**MgAl2O4 (spinel): finding the strain along [111] under uniaxial stress that gives the wanted volume per atom**

The task: find the strain along [111] under uniaxial stress at which MgAl2O4 (spinel) has a volume per atom of 9.363 Å³, within 0.010 Å³. We use r2SCAN in the unnamed code for each run. Keep the available settings in mind. They are -1.2, 0, +1.2 and +2.4 %, and nothing in between.

The first run, at +1.2 %, gives 9.506 Å³.

The last value was too high. Since stretching a crystal usually gives it more volume, the right move is toward 0 %. The result there is 9.436 Å³.

From the last two runs, a linear estimate puts the target at about -1.3 %. We take -1.2 %, the closest available. It gives 9.367 Å³.

This is close enough to the target of 9.363 Å³, and we stop after three runs.